Tuning the maximum zone-centre phonon frequency without LO shift of AlRh (CsCl type) by pressure

This brief looks for the pressure at which AlRh (CsCl type) has a maximum zone-centre phonon frequency without LO shift of 298.3 cm⁻¹, to within 0.9 cm⁻¹. The calculations use PBEsol and are run with Quantum ESPRESSO. For reference, the available settings are 0, 1.5, 3 and 6 GPa, and no others.

A first run is made at 0 GPa. The result is 289.9 cm⁻¹. Since the first run already used the outermost setting and fell short, only one side of the range is left to try. With 3 GPa, the value comes out at 298.8 cm⁻¹. This lies within the tolerance, so the search ends after two runs. The exact target of 298.3 cm⁻¹ would lie at about 2.83 GPa, by interpolation between the runs.